## Adjusting the biaxial strain in the (001) plane to obtain a target minimum direct gap for Al2Ga3InN6 (Cm)

We searched for the biaxial strain in the (001) plane that brought the minimum direct gap of Al2Ga3InN6 (Cm) to 2.822 eV, within 0.007 eV, using HSE06@PBE calculations performed with GPAW. The geometries used here were taken from earlier relaxations with r2SCAN. The grid of settings comprised -1, 0, +1 and +2 % only.

A first calculation was made at 0 % and gave 2.864 eV. A second run was needed to determine the direction, because the value was too high. At +2 % it gave 2.760 eV.

A straight line through the last two runs reached the target at about +0.8 %. The nearest available setting was +1 %, which gave 2.819 eV. The value was within the tolerance, and the search was complete after three runs.